## Determination of the biaxial strain in the (010) plane at which VW2CN2 (Cm) attains a target volume per atom

For VW2CN2 (Cm), the biaxial strain in the (010) plane giving a volume per atom of 9.82 Å³, with a tolerance of 0.04 Å³, was searched for. The calculations were carried out at the PBEsol level using Quantum ESPRESSO. Only the settings -3, -1.5, 0, +1.5 and +3 % can be used for the runs.

The starting point was +3 %, for which 10.06 Å³ was found.

So far the result is too high. It is known that stretching a crystal usually gives it more volume. Accordingly, +1.5 % is chosen as the next setting, and 9.83 Å³ is obtained. This lies within the tolerance, and the search is ended.